NiB (Cmcm) and its mean nearest-neighbour distance: a scan of biaxial strain in the (001) plane

Runs with PET-MAD-S 1.6 in UPET are used to determine the biaxial strain in the (001) plane at which NiB (Cmcm) has a mean nearest-neighbour distance of 1.9580 Å, within 0.0010 Å. The settings open to calculation are limited to 0, +1, +2 and +3 %.

At 0 %, the first calculation gives 1.9345 Å. At this stage the result is too low. It is known that stretching a crystal usually moves its atoms apart, so the search moved to +1 %, which gave 1.9420 Å. A linear estimate from the last two runs puts the target at roughly +3.1 %. The closest setting available is +3 %, and it gives 1.9582 Å. This lies within the tolerance, so the search ends here.